Finding a specified elastic constant C33 among crystals of space group I-4m2

This protocol describes a search through 13 crystals of space group I-4m2 for an elastic constant C33 of 421.72 GPa, within 10.00 GPa. The candidates are calculated one by one with the unnamed code at the LDA level. We begin from values obtained in earlier calculations. The formation energy of each candidate is shown below.

| candidate | formation energy (eV/atom) |
|---|---|
| CaCoNiSn2 | -0.32 |
| YNbSiGeS8 | -0.94 |
| Sc2SeO2 | -3.03 |
| YNbSiGeO8 | -2.97 |
| LaNbSi2O8 | -3.14 |
| Si2Ge3C | 0.39 |
| LaNbGe2O8 | -2.55 |
| NbAlSiGeO8 | -2.72 |
| Si2Sn3C | 0.54 |
| ScNbSiGeO8 | -2.95 |
| LaNbSiGeO8 | -2.85 |
| CaCoNiSi2 | -0.72 |
| Si2Pb3C | 0.91 |

Among crystals of space group I-4m2, a higher formation energy mostly goes with a lower elastic constant C33, as earlier results show. We use this to choose which candidate to calculate.

Run 1: YNbSiGeO8, which gives 450.49 GPa. The result is above the target. We therefore choose a candidate with a higher formation energy, namely LaNbGe2O8 (-2.55 eV/atom), and obtain 420.89 GPa. That meets the target of 421.72 GPa, so the search stops with this crystal.